The strain along [111] under uniaxial stress is adjusted until the band gap of ZnTe (zinc blende) lies within 0.010 eV of 1.247 eV. Each run uses PBEsol as implemented in GPAW. Each calculation must use one of the settings 0, +1, +2 and +3 %. Settings outside this list are not available.

The first run, at 0 %, gives 1.279 eV.

The first run was made at an extreme setting. Its result was too high. This left only the settings on one side as candidates. The next choice was +1 %, which gave 1.223 eV.

The settings 0 % and +1 % are adjacent in the available range. The target, 1.247 eV, falls between their results. Neither result is within the tolerance, so no setting meets the target. The nearest result comes from +1 % and is 1.223 eV. Linear interpolation between the two places the target at about +0.6 %.